This section seeks the strain along [1-100] under uniaxial stress at which MoC (WC type) attains a transverse strain of 0.24 %, to within 0.04 %, using LDA as implemented in CP2K 2026.2. Calculations are available only at -2, -1, +1 and +2 %, so the answer can be given only in terms of these settings.

Starting at -2 %, the first run returns 0.45 %.

The value obtained so far is too high, and since a crystal that is stretched in one direction usually shrinks across it, the next run was placed at -1 %, which gave 0.22 %.

With this value inside the tolerance, the search is complete, having taken two runs in total.

Interpolation between the calculated points places the setting for exactly 0.24 % at about -1.09 %.